We search 14 crystals that contain aluminium for an effective electron mass of 0.574 mₑ, within 0.040 mₑ, with one r2SCAN calculation in GPAW per candidate. All crystal structures were relaxed beforehand with PBE. The table lists the minimum direct gap of each candidate from previous calculations.

```
candidate  structure  minimum direct gap (eV)
Sc3AlO6           R3                      5.0
Al5InN6           R3                      3.4
AlGaInN3          Cc                      2.0
AlGaSbP           Cm                      0.9
AlGaIn2N4         Cm                      1.1
Al3AsP2         P3m1                      2.8
AlGaSbAs          Cm                      0.8
YAlO3           R-3c                      5.7
AlAgO2          R-3m                      3.4
Al5GaN6           R3                      4.3
AlGa2InO6      P-3m1                      2.6
AlGa2As2P       P3m1                      1.2
Al4AsP3        P-43m                      1.6
AlAgTe2        I-42d                      1.5
```

Among crystals that contain aluminium, a larger minimum direct gap has mostly gone with a larger effective electron mass in earlier results. The choice is guided by this. The first candidate, AlGa2InO6, gives 0.257 mₑ. The value falls short of the target, so Al5InN6, with a larger minimum direct gap of 3.4 eV, comes next and gives 0.282 mₑ. Since the result is too low, we turn to a larger minimum direct gap and take Al5GaN6 (4.3 eV). It gives 0.290 mₑ. A larger minimum direct gap should raise the result, so Sc3AlO6 (5.0 eV) is calculated next, giving 2.544 mₑ. After four runs, the search (target: 0.574 mₑ) ended without a match. The results and the guiding rule point to a minimum direct gap between 4.3 eV and 5.0 eV, yet no remaining candidate lies in that interval. The closest result was 0.290 mₑ, for Al5GaN6.